### Target mean nearest-neighbour distance for GeS2 (P4_2/nmc): search over share of Ge replaced by Sn

The aim is to find the share of Ge replaced by Sn at which the mean nearest-neighbour distance of GeS2 (P4_2/nmc) reaches 2.2441 Å, within 0.0060 Å. This is determined by calculations with PET-OMat-S+D3(BJ) in UPET. Runs can be performed at 0, 25, 50, 75 and 100 %, and at no other setting.

At 50 %, the first run yields 2.2747 Å. The value is too high. One run does not indicate the direction, so a second run follows at 75 %, giving 2.3510 Å. Moving in the opposite direction, the next run at 25 % gives 2.2630 Å, as the previous step led away from the target. The result approached the target without reaching it. The next run, at 0 %, continues in that direction and gives 2.2482 Å. The deviation from the target is within the tolerance. The search therefore ends.

The table below lists all runs described above, in the order in which they were made.

```
share replaced (%)  mean nearest-neighbour distance (Å)
50                                               2.2747
75                                               2.3510
25                                               2.2630
0                                                2.2482
```